Searching among crystals that contain boron for a given minimum direct gap

Which of 12 crystals that contain boron has a minimum direct gap of 5.84 eV, within 0.20 eV? The minimum direct gap is calculated with PBEsol0 in VASP, one candidate at a time. The calculations use structures relaxed previously with PBE.

The candidates and their known mean atomic mass:

<table>
<tr><th>candidate</th><th>structure</th><th>mean atomic mass (u)</th></tr>
<tr><td>InB3P4</td><td>P-43m</td><td>33.89</td></tr>
<tr><td>AlGaBP3</td><td>P3m1</td><td>33.41</td></tr>
<tr><td>BN</td><td>wurtzite</td><td>12.41</td></tr>
<tr><td>AlGa2BAs4</td><td>Pm</td><td>59.62</td></tr>
<tr><td>Al4B2Sb4AsP</td><td>P3m1</td><td>60.21</td></tr>
<tr><td>Al2BAsN4</td><td>Pm</td><td>24.47</td></tr>
<tr><td>AlGaBAs3</td><td>P3m1</td><td>55.38</td></tr>
<tr><td>B2PN</td><td>R3m</td><td>16.65</td></tr>
<tr><td>AlGaBN3</td><td>P3m1</td><td>24.92</td></tr>
<tr><td>AlB2N3</td><td>I-4m2</td><td>15.10</td></tr>
<tr><td>ScBN2</td><td>Cm</td><td>20.95</td></tr>
<tr><td>B3PN2</td><td>Imm2</td><td>15.24</td></tr>
</table>

The mean atomic mass serves as a guide here, since earlier results for crystals that contain boron show that a higher mean atomic mass mostly comes with a smaller minimum direct gap.

1. Starting with ScBN2, the minimum direct gap comes out at 2.39 eV.
2. The value falls short of the target, so the next candidate has a lower mean atomic mass. BN, at 12.41 u, gives 10.57 eV.
3. From the last two results, a linear estimate puts the target near a mean atomic mass of 17.35 u. The next candidate is therefore B2PN, with 16.65 u. It gives 2.96 eV.
4. A straight line through the last two results gives a target mean atomic mass of about 15.05 u. AlB2N3, at 15.10 u, is the closest one left and yields 5.62 eV.

After four runs, the search ends without a match. The results so far and the search rule place the wanted mean atomic mass between 12.41 u and 15.10 u, but none of the untried candidates falls in that range. The closest result was that of AlB2N3, at 5.62 eV.